Here the question is which of 14 crystals of space group P-62m reaches a maximum zone-centre phonon frequency without LO shift of 385.21 cm⁻¹ within 10.00 cm⁻¹, answered by calculating one candidate at a time with PET-OMat-S in UPET. Earlier calculations provide the volume per atom of each candidate, as given in the table below.

```
candidate    volume per atom (Å³)
Li6CoPb2                     18.7
ZrRuBi                       20.5
Hf6Ga2Re                     20.1
Y3MnO6                       17.3
Ta6Si2Ge                     16.7
CrFePd2P2                    13.8
Li6CoBi2                     19.5
CrFeNi2P2                    11.2
Nb3Co3SiGe2                  14.1
K5CuSe3                      36.4
TiNbSi                       16.0
PdPtSi                       14.8
Co2NiAuAs2                   14.0
Mg10ZnPb                     22.6
```

For crystals of space group P-62m, earlier results indicate that the maximum zone-centre phonon frequency without LO shift is mostly lower where the volume per atom is larger. This relation was used to choose candidates.

The first candidate is Mg10ZnPb, with a calculated maximum zone-centre phonon frequency without LO shift of 248.61 cm⁻¹.

Since the value falls short, a candidate with a smaller volume per atom comes next. That is PdPtSi (14.8 Å³), which gives 385.78 cm⁻¹.

This crystal is therefore the one sought, and the search ends here.